The question is this. At which biaxial strain in the (0001) plane does the net spin moment per atom of CrWN2 (P-6m2) reach 0.04 μB, within 0.01 μB? Calculations with PBEsol in VASP will answer it. Runs are possible at -1.5, -1, -0.5 and 0 %, and at no other setting.

The search starts at 0 %, which gives 0.09 μB.

The value from the first run is too high. That run used the outermost setting, so nothing lies further in that direction. We therefore turn to -0.5 %, and obtain 0.07 μB.

The step was in the right direction but too small. The next setting is -1.5 %. There the value is 0.00 μB.

Drawing a straight line through the last two points, we expect the target near -0.93 %. The run at -1 %, the nearest setting, gives 0.04 μB.

That value falls within the tolerance, and the search stops here.